The lattice parameter b of HfPt2TeSe5 (Cm) as a function of share of Se replaced by S

For HfPt2TeSe5 (Cm), the lattice parameter b depends on the share of Se replaced by S. We look for the setting that gives 3.76 Å, within 0.01 Å, using PBE+D3(BJ) in VASP 6.6.1. The choice is restricted. Runs are possible at 0, 40, 60, 80 and 100 %, and not at values in between.

The search begins at 40 %, and this run gives 3.67 Å. This falls short of the target. A single run cannot tell us which way to move, so we add a run at 60 %. It gives 3.65 Å.

The last change went the wrong way. The next setting, 0 %, lies on the other side and yields 3.76 Å. The result lies within the tolerance, so no further runs are needed.